## Which of the crystals of two elements has the wanted density

The target is a density of 14.61 g/cm³, within 0.30 g/cm³. There are 11 crystals of two elements to choose from. Each is calculated in turn with PBEsol+D3(BJ) in VASP 6.6.1.

The following table lists the candidates with their mean atomic mass, known beforehand.

```
candidate   structure  mean atomic mass (u)
TaN            P6/mmm                    97
BiTe        rock salt                   168
In3Bi      Cu3Au type                   138
PtS2        CdI2 type                    86
HfO2         fluorite                    70
WC               Cmmm                    98
NbB2           P6/mmm                    38
HfO2         P4_2/mnm                    70
SiO2         P4_12_12                    20
SnO            P4/nmm                    67
TaN         NiAs type                    97
```

For crystals of two elements, earlier results link the mean atomic mass and the density. A higher mean atomic mass mostly means a higher density. The choice of candidates follows this rule. First, HfO2 (P4_2/mnm) is calculated. The result is 9.57 g/cm³. This is under the target. Next is WC, with a higher mean atomic mass of 98 u. The result is 14.69 g/cm³. The value fits the target within the tolerance. The search ends after two runs.